We calculate the lattice parameter a of Sr2ZrTiO6 (P4mm) with PET-MAD-S 1.6 in UPET 0.3.1 at several values of the pressure until it equals 5.6038 Å within 0.0030 Å. The calculations can be run at 0, 2, 4 and 6 GPa and at no other setting.

Start at 2 GPa, which gives 5.6401 Å. Pressure usually shortens the lattice parameters. With the value too high, the search moves to 6 GPa, which gives 5.6028 Å. This matches 5.6038 Å within the tolerance. The search ends after two runs.